**Finding the biaxial strain in the (0001) plane at which VMnB2O6 (R-3) reaches a target density**

The task is to tune the biaxial strain in the (0001) plane for VMnB2O6 (R-3) until its density is 4.021 g/cm³, give or take 0.008 g/cm³. Each run is a PBE calculation in the unnamed plane-wave code. The available settings are -1.6, -0.8, 0, +0.8 and +1.6 %. No other values can be run.

Starting at 0 % gives 3.985 g/cm³. So far the value is too low. Physics helps here: stretching a crystal usually lowers its density. The next run therefore uses -1.6 % and gives 4.061 g/cm³. The linear estimate from the last two runs is about -0.76 %. We take -0.8 %, the closest available setting. The result is 4.023 g/cm³. The result lies within the tolerance, so the search is over.

The table sums up the runs. The rows follow the order of calculation.

```
strain (%)  density (g/cm³)
0                     3.985
-1.6                  4.061
-0.8                  4.023
```